## Determination of the share of P replaced by C giving a set lattice parameter c for Al5GaAs2P4 (Cm)

The share of P replaced by C is sought at which the lattice parameter c of Al5GaAs2P4 (Cm) comes to 9.3966 Å, within 0.0100 Å. The lattice parameter c is calculated with MACE-MPA-0 in MACE. Restriction: the setting is limited to 0, 8.33, 12.5 and 25 %.

First run, at 25 %: 9.1779 Å.

The starting setting was at one end of the range, and it fell short. Hence only settings on the opposite side are left, and 12.5 % is tried next, giving 9.2796 Å.

The step helped but fell short. Going further, to 8.33 %, gives 9.3177 Å.

Right direction, too short. Next run at 0 %: 9.3904 Å.

The target is 9.3966 Å, and this result is within the tolerance. Total: four runs.

All runs described above are listed below in the order in which they were made.

| share replaced (%) | c (Å) |
|---|---|
| 25 | 9.1779 |
| 12.5 | 9.2796 |
| 8.33 | 9.3177 |
| 0 | 9.3904 |